This search looks for the strain along [001] under uniaxial stress that gives MgIn (P4/mmm) a mean nearest-neighbour distance of 3.174 Å, within 0.001 Å. All runs use PBE in GPAW. The available settings are -1.5, -1, -0.5 and 0 %. No others can be run.

Starting point: 0 %. Result: 3.179 Å. Stretching a crystal usually moves its atoms apart. The value so far is too high. So −0.5 % is tried next. It gives 3.174 Å. The value is within the tolerance. The target was 3.174 Å. Runs made: two runs.